# TiAs (rock salt): Fermi velocity against biaxial strain in the (001) plane

The task is to find the biaxial strain in the (001) plane for which the Fermi velocity of TiAs (rock salt) equals 4.601 ×10⁵ m/s, allowing 0.020 ×10⁵ m/s. Runs are done with LDA in FLEUR MaX-R8.1. All crystal structures had first been relaxed with PBE. Possible settings for the runs: -4.5, -3, -1.5 and 0 % only.

Starting at 0 % gives 4.235 ×10⁵ m/s. A value below the target at the end of the range leaves only one direction open. The run with −1.5 % comes next and gives 4.350 ×10⁵ m/s. A straight line through the last two runs reaches the target at about −4.8 %. Nearest available setting is −4.5 %, which gives 4.610 ×10⁵ m/s. Inside the tolerance, so search finished. Total: three runs.